The task is to pick out, among 9 crystals of two elements, one with a formation energy of 0.42 eV/atom, within 0.05 eV/atom. Each candidate is calculated in turn with SevenNet-0 in SevenNet 0.13.0.

The mean atomic mass of all candidates is already available and is shown below.

```
candidate     structure  mean atomic mass (u)
CoRh2          fluorite                 88.25
Ni2W               Cmcm                100.41
GeSn               Fmmm                 95.67
PdSi              P2_13                 67.25
V5Au               Cmmm                 75.28
Li2Te      antifluorite                 47.16
ZrO2               Pnma                 41.07
NiSi          CsCl type                 43.39
CrFe          CsCl type                 53.92
```

Past results for crystals of two elements suggest that a higher mean atomic mass mostly comes with a higher formation energy. The search leans on that tendency when picking candidates.

To start with, V5Au is calculated and gives -0.02 eV/atom. The result falls short, which calls for a crystal with a higher mean atomic mass. The choice falls on CoRh2, at 88.25 u, and the calculation gives 0.43 eV/atom. This result is close enough to the target of 0.42 eV/atom, which makes this crystal the one sought.